**Tuning the minimum direct gap of In6AsP5 (C222) by biaxial strain in the (001) plane**

The aim is to find the biaxial strain in the (001) plane that gives In6AsP5 (C222) a minimum direct gap of 0.414 eV, to within 0.003 eV. Runs with PBEsol in VASP settle the question. Runs are available only at the following settings: -2.4, -1.2, 0 and +1.2 %.

At −1.2 %, the starting point, the result is 0.409 eV.
Since the result lies below the target and one run says nothing about the trend, a second run is made at 0 %. It yields 0.395 eV.
Wrong direction. Switching to the other side, the run at −2.4 % gives 0.416 eV.
That is within the tolerance, so the search ends here.
To hit 0.414 eV exactly, interpolation between the runs gives a setting of about −2.06 %.

For reference, here are all the runs described above, in the order they were carried out.

```json
[
  {"strain (%)": -1.2, "minimum direct gap (eV)": 0.409},
  {"strain (%)": 0, "minimum direct gap (eV)": 0.395},
  {"strain (%)": -2.4, "minimum direct gap (eV)": 0.416}
]
```